# Finding the pressure that gives Ga2S3 (R-3m) the wanted band gap

I want to find the pressure at which the band gap of Ga2S3 (R-3m) reaches 0.444 eV, within 0.030 eV, using HSE06+D3(BJ) calculations in the unnamed plane-wave code. All geometries come from an earlier relaxation with r2SCAN+D3(BJ). The settings open to me are 0, 1.5, 3, 4.5 and 6 GPa, and nothing else.

I started at 0 GPa and got 1.002 eV. My starting point was already at the end of the range, and the result there was too high. That leaves only one direction to go, so the next run was 1.5 GPa, which gave 0.821 eV. The linear estimate from the last two runs is about 4.6 GPa. I used 4.5 GPa, the closest setting, and got 0.563 eV. The last two runs, joined by a straight line, point to about 5.9 GPa. The closest I can take is 6 GPa, which gives 0.457 eV. That matches 0.444 eV within tolerance. Done.